## Tuning the lattice parameter c of Sr3Ca3Hg4 (Amm2) by share of Sr replaced by Ba

For Sr3Ca3Hg4 (Amm2), at which share of Sr replaced by Ba does the lattice parameter c come to 12.679 Å within 0.040 Å? This is settled by PBEsol calculations in VASP. For reference, the available settings are 0, 33.3, 66.7 and 100 %, and no others.

A first calculation at 33.3 % comes out at 12.265 Å.

That is too low, and one run does not show which way to go, so a second run is made at 66.7 %. It gives 12.659 Å. That is within the tolerance of the target, so the search stops here after two runs.